**Finding the share of As replaced by P that gives K2NaAlAs2 (Ibam) a chosen lattice parameter c**

For K2NaAlAs2 (Ibam), we look for the share of As replaced by P at which the lattice parameter c comes to 6.5246 Å, within 0.0100 Å. Each run is a calculation with PET-OMat-S in UPET. Calculations are available only at the following settings: 0, 25, 50, 75 and 100 %.

The first run, at 100 %, gives 6.3220 Å. Since the first run already sat at one end of the range of settings and its value was too low, the remaining candidates all lie on one side of it. Of these, 75 % comes next, and it gives 6.3717 Å. We are closer now, though not yet there, so we go on in the same direction to 50 %. This gives 6.4214 Å. The direction was right, but the step was too small. A run further on, at 0 %, gives 6.5274 Å. That is close enough to 6.5246 Å, and the search stops after four runs. If we interpolate between the runs, exactly 6.5246 Å corresponds to about 1.3 %.

The table below lists all of these runs in the order in which they were made.

```
share replaced (%)   c (Å)
100                 6.3220
75                  6.3717
50                  6.4214
0                   6.5274
```